Among 11 crystals of space group P4/mmm, one is sought whose transverse speed of sound equals 2.86 km/s within 0.07 km/s. The candidates are calculated one after the other with PBE in VASP.

For each candidate, the already known mean atomic mass is listed below.

| candidate | mean atomic mass (u) |
|---|---|
| RbKBr2 | 71.1 |
| ZnFeCo2 | 59.8 |
| FeCu3 | 61.6 |
| ScHfRu2 | 106.4 |
| TiCrCN | 31.5 |
| TiNbH4 | 24.1 |
| Ni2HgSi | 86.5 |
| Ge2SeS | 64.1 |
| SnPbTeS | 121.4 |
| Li5InP | 25.8 |
| LaPd2Sn | 117.6 |

The choice is guided by earlier results for crystals of space group P4/mmm: where the mean atomic mass is higher, the transverse speed of sound mostly takes a smaller value.

1. For ScHfRu2, the first candidate, the calculation gives 2.77 km/s.
2. To raise the result, the search moves to a lower mean atomic mass: Ni2HgSi, with 86.5 u, gives 1.98 km/s.
3. The rule of thumb fails for Ni2HgSi, whose result moved away from the target. The mean atomic mass is thus not decisive on its own, and further candidates are calculated. Since the value is too low, a candidate with a lower mean atomic mass is chosen, namely ZnFeCo2 (59.8 u). The calculation gives 2.89 km/s.

The search is thus complete: this crystal meets the requirement within the tolerance.